### Search over shear strain between [001] and [110] for a target minimum direct gap in SiC (zinc blende)

The task for SiC (zinc blende) is to find the shear strain between [001] and [110] that brings its minimum direct gap to 6.339 eV, within 0.010 eV, using B3LYP calculations in the unnamed plane-wave code. Relaxation of the structures was done separately, with PBE, ahead of these runs. Of all possible settings, only 0, +1.2, +2.4 and +3.6 % can be used in a run.

The search starts at +3.6 %, which gives 6.071 eV.

Since the opening run already used the extreme setting and fell short, the search can only move one way from here. Running +2.4 % next: 6.168 eV.

Drawing a straight line through the two latest results puts the target at about +0.3 %, so 0 % is used as the nearest available setting. Result: 6.333 eV.

Close enough to 6.339 eV. Done after three runs.